A crystal with a band gap of 0.727 eV, within 0.100 eV, was searched for among 12 crystals of space group P2_1/c. To this end, the band gap was computed with VASP, using PBE, for one candidate at a time.

Values of the mean nearest-neighbour distance are available from earlier calculations for all candidates and are collected in the following table.

| candidate | mean nearest-neighbour distance (Å) |
|---|---|
| LiYO2 | 2.00 |
| K6Si2O7 | 2.08 |
| NbWO4 | 2.04 |
| CoSb2 | 2.54 |
| TeSeO6 | 1.85 |
| TaAsO | 2.22 |
| K2Li3GaO4 | 2.08 |
| CoAgSb4 | 2.56 |
| CdCoSb4 | 2.60 |
| ZnP2 | 2.26 |
| NaSb | 3.07 |
| ZrHfO4 | 2.10 |

Candidates were selected with the help of earlier results for crystals of space group P2_1/c, which show that a larger mean nearest-neighbour distance mostly coincides with a smaller band gap. A value of 3.498 eV was obtained for the first candidate, K6Si2O7. The value being above the target, the next candidate was CoAgSb4, which has a larger mean nearest-neighbour distance (2.56 Å). It gave 0.000 eV. According to a linear estimate, the target corresponded to a mean nearest-neighbour distance of about 2.46 Å. The next candidate was CoSb2 (2.54 Å), which gave 0.000 eV. The value being below the target, the next candidate was ZnP2, which has a smaller mean nearest-neighbour distance (2.26 Å). It gave 0.746 eV. Since this result lies within the tolerance, the search was concluded with this crystal.